At which strain along [110] under uniaxial stress does the volume per atom of ZrHfO4 (P-4m2) come to 11.46 Å³, within 0.01 Å³? This is determined from PBE calculations carried out in VASP. Runs can be performed at 0, +1, +2 and +3 % and at no other settings.

A first calculation at 0 % gives 11.38 Å³.

The current value is too low. It is known that stretching a crystal usually gives it more volume. The search therefore moves to +2 %, which yields 11.53 Å³.

From a linear estimate based on the last two runs, the target lies at about +1.1 %. The next run is therefore made at +1 %, the nearest available setting, and gives 11.45 Å³.

With this result inside the tolerance, the search ends.